For AsCl3 (R-3), the pressure is varied until the refractive index at 589 nm with excitons is 2.11 within 0.03. All runs use G0W0+BSE in VASP. The crystal structures had been relaxed with HSE06+D3 before these calculations. Calculations can be run at 0, 1.5, 3 and 6 GPa only.

The first run, at 0 GPa, gives 1.75. Because the first run, at the end of the range, already came out too low, the search moves to the remaining side and continues with 1.5 GPa: 1.98. By a straight line through the last two runs, the target lies near 2.3 GPa. At 3 GPa, the nearest available setting, the result is 2.11. The result is within the tolerance, and the search stops.